Find the biaxial strain in the (0001) plane at which SnSeS (P3m1) has an in-plane stress of -1.7 GPa, within 0.3 GPa. The runs use rev-vdW-DF2 in VASP. The available settings are limited to -2.4, -1.2, +1.2 and +2.4 %.

At -2.4 %, the first run gives -3.3 GPa.

Because more stretching needs more tensile stress, a result that is too low calls for -1.2 % next. It gives -1.6 GPa. This matches -1.7 GPa within the tolerance, which ends the search.